We search for the share of Ni replaced by Pd that brings the volume per atom of YAlNi (P-62m) to 17.9 Å³, with a tolerance of 0.1 Å³. Each run uses r2SCAN+rVV10 in VASP. The calculations can be set up for the following settings and no others: 0, 33.3, 66.7 and 100 %.

The search begins at 100 %, with a result of 19.7 Å³. The first result, taken at an end of the range, was too high. This leaves only one direction open. Running with 66.7 % gives 19.2 Å³. Still on the same side of the target, we go on to 33.3 %. This gives 18.5 Å³. A straight line through the last two points hits the target at about 5 %. At 0 %, the closest available, we obtain 17.9 Å³. The result lies within the tolerance, and the target of 17.9 Å³ is met after four runs.

The table gives each of these runs in the order in which they were carried out.

| share replaced (%) | volume per atom (Å³) |
|---|---|
| 100 | 19.7 |
| 66.7 | 19.2 |
| 33.3 | 18.5 |
| 0 | 17.9 |